Finding the biaxial strain in the (001) plane at which B7PN6 (I-4m2) reaches a target minimum direct gap

This search varies the biaxial strain in the (001) plane for B7PN6 (I-4m2) until its minimum direct gap comes within 0.03 eV of 3.96 eV. Each run uses GFN1-xTB in tblite. These calculations use structures relaxed earlier with PBEsol. Runs are possible only at 0, +0.75, +1.5 and +2.25 %.

At 0 %, the first result is 3.47 eV.

The first run sits at an end of the available range, and its value is too low. This leaves settings on one side only. The next run uses +1.5 % and gives 3.96 eV. This lies within the tolerance, so the search ends after two runs.